## Identification of a crystal with a specified mean nearest-neighbour distance among crystals that contain niobium

Among 9 crystals that contain niobium, a crystal with a mean nearest-neighbour distance of 2.22 Å (tolerance 0.02 Å) was sought. Each candidate was calculated in turn with LDA in VASP. The candidates and their known mean atomic mass were as follows.

```
candidate  structure  mean atomic mass (u)
Nb2S5           Pmmn                    49
Nb3CN2           R32                    53
TaNbO5        Pmn2_1                    51
YNbSi2O8         I-4                    30
LaNbPb2O6       Pmm2                    74
TaNb5N6           Cm                    61
TaNbH2O6         R-3                    37
NbAlOs2      Heusler                   125
Ta4NbC5         R-3m                    88
```

The candidates were ordered using a trend found in earlier results for crystals that contain niobium: those with a higher mean atomic mass mostly had a larger mean nearest-neighbour distance.

LaNbPb2O6 was calculated first. Its mean nearest-neighbour distance came out at 2.07 Å. The value was below the target. Ta4NbC5 followed, with a higher mean atomic mass of 88 u, and yielded 2.21 Å. The result met the target of 2.22 Å within the tolerance, so this was the crystal being sought.